The question is which pressure brings the minimum direct gap of AlAgSe2 (I-42d) to 2.58 eV, with a tolerance of 0.01 eV. It is answered with HLE16 calculations in VASP 6.6.1. The crystal structures were relaxed with r2SCAN before these calculations. The available settings are limited to 0, 0.5, 1, 1.5 and 2 GPa.

Starting at 0 GPa, the result is 2.49 eV. Starting from an extreme setting gave a value that is too low. That leaves settings on one side only, and the next run, with 1 GPa, gives 2.55 eV.

Fitting a straight line to the last two results puts the target near 1.50 GPa. The run is made at 1.5 GPa, the nearest available setting, giving 2.57 eV. With this result the target of 2.58 eV is met within the tolerance, after three runs in total.